For Ga2TeSe (P-3m1), we look for the strain along [1-100] under uniaxial stress that brings the transverse strain to 0.172 %, within 0.040 %. Each run uses MACE-MPA-0+D3(BJ) in MACE. Here the calculations cover -1.5, -0.75, +0.75 and +1.5 % and no other settings.

The first run, at +1.5 %, gives -0.347 %. Right now we are too low. Here the physics helps: a crystal that is stretched in one direction usually shrinks across it. That points us to +0.75 %, which gives -0.174 %.

The linear estimate from the last two runs puts the target at about -0.75 %. So we go to -0.75 %, the nearest setting we have, which gives 0.179 %. That falls inside the tolerance around the target, and we are done after three runs.